# Thickness of a film with (11-20) faces as a means of fixing the ionisation energy of AlInSbAs (P3m1)

The question is at which thickness of a film with (11-20) faces the ionisation energy of AlInSbAs (P3m1) comes to 5.385 eV to within 0.009 eV. It is answered by calculations with HSEsol in the unnamed plane-wave code. Structural relaxation preceded these calculations and was done with PBEsol. The available settings are limited to 6.5, 8.6, 10.8 and 13 Å, and each run uses one of these.

First setting: 8.6 Å. Result: 5.474 eV. With the result above the target and only one point available, a probe at 6.5 Å follows and yields 5.504 eV. Wrong direction, reversed. Next run at 10.8 Å: 5.388 eV. With this result inside the tolerance, the search is concluded.